At which pressure does the band gap of Al3Ga5As8 (Cm) reach 2.422 eV, within 0.006 eV? Calculations with PBE0@PBE in GPAW should answer this. The geometries used here had been relaxed with r2SCAN first. Calculations can be done at 0, 2, 4 and 8 GPa and at no other setting.

The first run, at 0 GPa, gives 2.216 eV. We started at the end of the range, and the result came out too low. That leaves settings on one side only. Next is 4 GPa, which gives 2.424 eV. This meets the target, and we stop.